This search concerns TiWO4 (Pmn2_1). We want its mean nearest-neighbour distance to come to 1.8775 Å, within 0.0004 Å, by choosing the thickness of a film with (100) faces. Each setting is calculated with PBEsol in VASP 6.6.1. The calculations can be done only at 4.3, 5.7, 7.1 and 8.5 Å.

We begin with 4.3 Å. This gives 1.8385 Å. The first run sits at one end of the available settings. Its value is too low. Settings on one side remain to be tried. Next comes 7.1 Å, with a result of 1.8776 Å. This value is close enough to the target. No further runs are needed.